How the minimum direct gap of HgAs2O6 (P-31m) depends on biaxial strain in the (0001) plane

The question is at which biaxial strain in the (0001) plane the minimum direct gap of HgAs2O6 (P-31m) reaches 0.867 eV, within 0.010 eV. I answered it with PBE calculations in Quantum ESPRESSO. Any run would have to use one of 0, +0.75, +1.5 and +2.25 %.

At 0 %, the first result is 1.037 eV. Since the first run already used a setting at the end of the range, there was nowhere to go but back. Its value had been too high. I moved to +0.75 %. That run gives 0.952 eV.

A linear estimate through the last two runs points to about +1.50 %. +1.5 % is the nearest setting available, and it gives 0.862 eV. That result meets the target within the tolerance. No further runs are needed.